Finding a crystal with a chosen maximum zone-centre phonon frequency without LO shift among crystals of space group I4_1md that contain silicon

The search looks among 8 crystals of space group I4_1md that contain silicon for one with a maximum zone-centre phonon frequency without LO shift of 336 cm⁻¹, to within 20 cm⁻¹. Candidates are calculated one after the other with MACE-MPA-0 in MACE.

For each candidate, the volume per atom is already known from earlier calculations:

| candidate | volume per atom (Å³) |
|---|---|
| W2Si3Ge | 13.9 |
| VSiO4 | 9.1 |
| TiSiO4 | 9.3 |
| LaMgSi | 25.4 |
| TiSiN | 11.4 |
| NbSiO4 | 10.2 |
| LaTiSi | 24.0 |
| SnSiO4 | 10.3 |

The choice is guided by a trend seen in earlier results for crystals of space group I4_1md that contain silicon: those with a larger volume per atom mostly show a lower maximum zone-centre phonon frequency without LO shift.

1. For the first candidate, VSiO4, the result is 788 cm⁻¹.
2. That is too high, so a crystal with a larger volume per atom comes next: LaMgSi, whose volume per atom is 25.4 Å³. It gives 344 cm⁻¹.

This crystal is the one that was looked for, so the search ends after two runs.